Selecting from crystals of three elements by effective hole mass

Among 9 crystals of three elements, we look for an effective hole mass of 0.12 mₑ, allowing a tolerance of 0.02 mₑ. The effective hole mass is computed with LDA in SIESTA, one candidate at a time.

The table below lists the minimum direct gap of the candidates, as obtained in earlier calculations.

| candidate | structure | minimum direct gap (eV) |
|---|---|---|
| ZnSn3O4 | P4mm | 1.1 |
| Mg5Se2S3 | R3m | 2.7 |
| ZnCdSe2 | P-4m2 | 0.8 |
| MgSn3O4 | P4mm | 1.1 |
| Zn5HgTe6 | P3m1 | 0.7 |
| Zn2AsI | R3m | 0.3 |
| Li2PdH4 | I4/mmm | 2.0 |
| RbInS2 | I-42d | 1.8 |
| Zn2PI | P3m1 | 0.9 |

Earlier results for crystals of three elements show a tendency for the effective hole mass to be larger when the minimum direct gap is larger. This is used to guide the selection.

1. The first candidate is MgSn3O4, with an effective hole mass of 0.48 mₑ.
2. The result lies above the target. Moving to a smaller minimum direct gap, we calculate Zn5HgTe6 (minimum direct gap 0.7 eV) and find 0.22 mₑ.
3. The last two results define a straight line that reaches the target at a minimum direct gap of about 0.5 eV. The nearest candidate still available is Zn2AsI, with 0.3 eV, and its result is 0.12 mₑ.

With this result, the crystal sought has been found, after three runs in total.